The question is at which pressure the mean nearest-neighbour distance of CdZnS2 (P-4m2) reaches 2.392 Å, within 0.001 Å. Calculations with Stillinger-Weber in LAMMPS answer it. Calculations can be performed at 0, 0.5, 1 and 2 GPa and at no other setting.

A first run at 0 GPa gives 2.402 Å. The last result was too high. It follows from physics that pressure usually brings the atoms closer together. The search accordingly proceeds to 0.5 GPa. The run gives 2.397 Å. By a straight line through the last two points, the target lies near 1.00 GPa. 1 GPa is the nearest setting available. It yields 2.392 Å. This matches the target of 2.392 Å closely enough. The search ends.